At which strain along [100] under uniaxial stress does the uniaxial stress of TaNb5N6 (Pmm2) reach 8.316 GPa, within 1.000 GPa? Calculations with PBE in GPAW answer this. The calculations can be done at -2, -1, +1 and +2 % only.

We start at −2 %. The result is −10.656 GPa.

The current result is too low. Because more stretching needs more tensile stress, the search turned to +1 %, which gave 4.561 GPa.

The last two runs define a straight line. It meets the target near +1.7 %. The nearest setting we can use is +2 %, which gives 8.915 GPa.

The value falls within the tolerance. The search took three runs in all.

The following table gives every run, in the order of calculation.

```
strain (%)	uniaxial stress (GPa)
-2	-10.656
1	4.561
2	8.915
```